**Searching crystals that contain tellurium for a chosen minimum direct gap**

Which of 9 crystals that contain tellurium has a minimum direct gap of 2.142 eV, within 0.030 eV? We calculated the minimum direct gap one candidate at a time with rVV10 in the unnamed code. From earlier calculations, the candidates have the following values of volume per atom.

| candidate | volume per atom (Å³) |
|---|---|
| Te2C (Pbcn) | 33.7 |
| MoTeSe (P6_3mc) | 23.8 |
| Ge4SnTe4S (R3m) | 28.8 |
| Al2TeSe (R3m) | 28.8 |
| Ge7SnTe8 (Cm) | 30.0 |
| Sn2Pb6Te3Se5 (Pm) | 32.1 |
| TeH8C13 (P2/c) | 11.3 |
| GeBiSbTe4 (R-3m) | 33.2 |
| GeSnBi4Te8 (C2/m) | 34.7 |

The choice is guided by earlier results for crystals that contain tellurium, in which a larger volume per atom mostly came with a smaller minimum direct gap. Starting with GeSnBi4Te8, we obtain 0.403 eV. The value is below the target, and the next candidate therefore has a smaller volume per atom. For TeH8C13, with 11.3 Å³, the result is 2.129 eV. This lies within the tolerance around the target of 2.142 eV, so this crystal is the one sought, found after two runs.